The question here is which of 11 crystals of three elements has a band gap of 1.5 eV, to within 0.1 eV. I calculated the band gap of the candidates one after another with PBEsol, using the unnamed code.

For all candidates the mean atomic mass is available beforehand. I list it in the following table.

| candidate | structure | mean atomic mass (u) |
|---|---|---|
| TcAgO4 | I4_1/a | 44.8 |
| LuAgSe2 | R-3m | 110.2 |
| KZr4As3 | R-3m | 78.6 |
| CrOBr | Pmmn | 49.3 |
| Sn4SeS3 | P2_1 | 81.2 |
| SrZnIn3 | I4mm | 99.5 |
| WTeS | P3m1 | 114.5 |
| BaHfS3 | Pnma | 82.4 |
| Na3HSe | Pm-3m | 29.8 |
| InHO2 | Pnnm | 37.0 |
| Ga3InP4 | Cm | 56.0 |

For crystals of three elements, previous results indicate that the band gap is mostly smaller when the mean atomic mass is higher. This guided my selection. The first candidate was SrZnIn3, for which I obtained a band gap of 0.0 eV. The result lies below the target, which calls for a lower mean atomic mass. I took CrOBr, at 49.3 u, and its calculation gave 0.4 eV. Since the result is below the target, the next candidate was InHO2, with a lower mean atomic mass of 37.0 u. This gave 2.0 eV. A straight line through the last two results puts the target at a mean atomic mass of about 40.8 u. Of the remaining candidates, TcAgO4 comes closest, at 44.8 u, and it gave 1.6 eV. This agrees with 1.5 eV within the tolerance, so no further candidates needed to be examined.